## Searching crystals of space group P-3m1 that contain platinum for a given elastic constant C33

The question: which of 12 crystals of space group P-3m1 that contain platinum has an elastic constant C33 of 357.98 GPa, within 10.00 GPa? We calculate the elastic constant C33 with PET-OMat-S in UPET, one candidate at a time.

We start from known values. Earlier calculations give the following volumes per atom:

| candidate | volume per atom (Å³) |
|---|---|
| Fe2Ni9Pt | 11.4 |
| Fe2Co3Pt | 12.1 |
| PtRu4 | 14.2 |
| AuPtSn2 | 22.2 |
| K4PdPtC4 | 24.6 |
| CuPtSn2 | 20.1 |
| Co2PtSi6 | 13.9 |
| AgPtSn2 | 22.7 |
| NiPtTe2 | 20.4 |
| NiCu3Pt2 | 13.1 |
| Hg2PdPt3Te6 | 25.5 |
| MnPtTe2 | 22.2 |

Earlier results give a guide for crystals of space group P-3m1 that contain platinum: when the volume per atom is larger, the elastic constant C33 is mostly lower.

We begin with AgPtSn2, which gives 119.91 GPa. Below the target, so we choose NiCu3Pt2, whose volume per atom of 13.1 Å³ is smaller, and obtain 292.44 GPa. Too low, so we move to a smaller volume per atom and try Fe2Ni9Pt (11.4 Å³), which gives 349.68 GPa. This crystal meets the target, and we stop after three runs.